Screening of crystals that contain tin for a set effective hole mass

Here, 15 crystals that contain tin are candidates, and the task is to find one whose effective hole mass is 0.52 mₑ, within 0.05 mₑ. Effective hole mass is calculated for each in turn with r2SCAN+rVV10 in VASP. All calculations start from structures relaxed with r2SCAN+D3(BJ). Values of the minimum direct gap from earlier calculations are collected below for all candidates.

\begin{tabular}{lrr}
\hline
candidate & structure & minimum direct gap (eV) \\
\hline
Pt3SnS8 & C2/m & 1.47 \\
Sn4TeS7 & P3m1 & 1.11 \\
MgSn5O6 & P4mm & 1.60 \\
SrSnBr4 & P4/nmm & 3.15 \\
HfSn4Se10 & P-3m1 & 1.23 \\
MgSn3O4 & I4mm & 1.86 \\
PtSn2S6 & C2/m & 1.74 \\
SnSeS & Cm & 1.07 \\
Sn2SeS3 & P3m1 & 1.44 \\
CdSnO2 & P4mm & 1.18 \\
Sn3Se5S & P31m & 1.30 \\
SnO & Pmn2\_1 & 2.33 \\
MgSnO2 & P4mm & 2.41 \\
ZnSnO2 & P4mm & 2.13 \\
ZnCdSn2O4 & Imm2 & 1.12 \\
\hline
\end{tabular}

Earlier results for crystals that contain tin show that those with a larger minimum direct gap mostly have a larger effective hole mass, and this guides the choice.

The first candidate is ZnSnO2, with an effective hole mass of 1.58 mₑ. SnSeS follows, as its minimum direct gap of 1.07 eV is smaller and the last result was too high. The result is 0.45 mₑ. A straight line through the last two results puts the target at a minimum direct gap of about 1.14 eV. Of those left, ZnCdSn2O4 comes nearest (1.12 eV), and it gives 0.61 mₑ. Since the result is too high, Sn4TeS7 is chosen for its smaller minimum direct gap (1.11 eV). It gives 0.51 mₑ. The search is complete, since this crystal's result is within the tolerance.